Biaxial strain in its plane as a control on the band gap of Hf3Se5S (single layer)

The aim here is to find the biaxial strain in its plane at which Hf3Se5S (single layer) attains a band gap of 1.76 eV, to within 0.02 eV. The band gap is computed with HSE06@PBE in GPAW. The structures used here had previously been relaxed with PBE. No settings other than 0, +0.8, +1.6 and +2.4 % were considered in the runs.

Starting at +2.4 %, the result is 1.87 eV.

With the extreme setting already giving too high a value, the search can only proceed in one direction. The next run therefore uses +0.8 %, and the value it gives is 1.66 eV.

The last two runs, joined by a straight line, point to roughly +1.56 %. At +1.6 %, the closest setting available, the value is 1.77 eV.

With the result now inside the tolerance, the search ends. It required three runs in all.